Finding the pressure that brings BaSnO3 (cubic perovskite) to a chosen elastic constant C12

At which pressure does the elastic constant C12 of BaSnO3 (cubic perovskite) reach 129.0 GPa, within 5.0 GPa? Calculations with PBEsol in Quantum ESPRESSO answer this. Each candidate setting must come from this list: 0, 5, 10 and 20 GPa.

We start at 0 GPa and obtain 85.8 GPa. The search starts at an extreme setting, and the value there is too low. That leaves only one direction to go. Setting 5 GPa comes next and yields 100.7 GPa. A linear estimate from the last two results points to about 14.5 GPa. We run the closest setting, 10 GPa, and get 114.9 GPa. The last step went the right way but not far enough, so we move on to 20 GPa. It gives 142.2 GPa. No setting meets the target. The neighbours 10 GPa and 20 GPa bracket 129.0 GPa, but both miss it by more than the tolerance allows. Of the two, 20 GPa comes closest with 142.2 GPa, and a straight line between them crosses the target near 15.2 GPa.

The table below lists every run described above, in the order we carried them out.

| pressure (GPa) | C12 (GPa) |
|---|---|
| 0 | 85.8 |
| 5 | 100.7 |
| 10 | 114.9 |
| 20 | 142.2 |